We search for the biaxial strain in the (0001) plane at which the strain normal to the plane of RuAsO3 (R3m) reaches 2.372 % within 0.300 %, computing each run with PBEsol in SIESTA 5.4.2. We restrict the calculations to the settings -1.6, -0.8, +0.8 and +1.6 %, since the setup admits no others.

At +0.8 %, the first calculation yields -1.260 %. The current value is too low. Since a crystal that is stretched in a plane usually gets thinner across it, the search moves to -0.8 %, which gives 1.288 %. Drawing a straight line through the last two results, we expect the target at about -1.48 %. The run at -1.6 %, the nearest setting, yields 2.558 %. The result meets the target of 2.372 % within the tolerance, so the search stops here.